The question is which of 12 crystals that contain gallium has an effective electron mass of 0.238 mₑ, to within 0.010 mₑ. The effective electron mass is calculated for one candidate at a time with r2SCAN in the unnamed plane-wave code. Values of minimum direct gap already calculated for the candidates:

```
candidate   structure  minimum direct gap (eV)
GaN          wurtzite                     2.35
AlGa2SbAs2       Imm2                     0.87
Ga3In4AsP6         Cm                     1.21
Ga3InO6            R3                     3.06
YAlGa2O6           Cm                     3.72
Al2Ga2SnO8       C2/m                     3.75
AlGaInP3           Cm                     2.02
Ga3AlN4          P3m1                     2.80
Lu2GaInO6       P-6m2                     2.83
YGaN2            R-3m                     2.37
GaB2P3           P3m1                     1.51
ScAlGaN3         C2/c                     2.69
```

Among crystals that contain gallium, a larger minimum direct gap has mostly gone with a larger effective electron mass in earlier results. The search uses this as a guide. Starting with Ga3In4AsP6: 0.085 mₑ. Below target, hence a candidate with a larger minimum direct gap: GaN, with 2.35 eV, giving 0.184 mₑ. By a linear estimate the target sits at a minimum direct gap of about 2.97 eV, so the next candidate is Ga3InO6, with 3.06 eV, the nearest of those left. Result: 0.232 mₑ. That matches the target of 0.238 mₑ. Search closed after three runs.